**Effect of pressure on the volume per atom of ZrHfSe4 (P-4m2), with a target value in view**

At which pressure does the volume per atom of ZrHfSe4 (P-4m2) reach 22.7 Å³, within 0.1 Å³? I answer this with PET-OMAD-S calculations in UPET. Runs are available at 0, 1, 2 and 3 GPa and at no other settings.

I start at 0 GPa and obtain 23.2 Å³.

So far the result is too high. Because pressure lowers the volume per atom, the next run used 2 GPa. It gives 22.6 Å³. That is within the tolerance, so the search ends here.